What thickness of a film with (11-20) faces puts the band gap of MgCd3Te2Se2 (P3m1) at 2.359 eV? Within 0.050 eV is good enough. We try settings one by one with PBE in VASP. The choices are 4.5, 6.8, 9 and 11.3 Å. Those are the only settings we can run.

We start at 6.8 Å. That gives 1.804 eV.

That's too low. One run doesn't tell us which way to go. So we try 4.5 Å next. It gives 2.336 eV. That is inside the tolerance. We end the search after two runs.